A crystal with a transverse speed of sound of 1.877 km/s (tolerance 0.080 km/s) is sought among 9 crystals that contain arsenic. Each candidate is calculated in turn, using PBEsol in VASP. Already available for all candidates is the mean atomic mass:

| candidate | structure | mean atomic mass (u) |
|---|---|---|
| RbSr2AsI2 | P-6m2 | 98 |
| B6Sb5As | Cm | 62 |
| Zn2Si2AsP3 | C2 | 44 |
| GaAs | R-3m | 72 |
| Al4SbAs2P | P3m1 | 51 |
| Ca3AsI3 | Pm-3m | 82 |
| Al6As5N | P31m | 46 |
| B3AsP2 | Cmc2_1 | 28 |
| AlGaSbAs | R3m | 73 |

Previous results show that, for crystals that contain arsenic, the mean atomic masses and transverse speeds of sound mostly move in opposite directions: a higher mean atomic mass goes with a lower transverse speed of sound. The choice was made accordingly.

First run, AlGaSbAs: transverse speed of sound 2.634 km/s.

This is too high, so a crystal with a higher mean atomic mass is taken next: Ca3AsI3, with 82 u. It gives 2.231 km/s.

Linear estimate: mean atomic mass about 90 u. The closest remaining candidate is RbSr2AsI2, at 98 u. Result: 1.753 km/s.

Closest result so far: 1.753 km/s, for RbSr2AsI2. By the guiding rule and the computed values, the wanted mean atomic mass should fall between 82 u and 98 u. No untried candidate is found there, so the search toward 1.877 km/s is closed after three runs.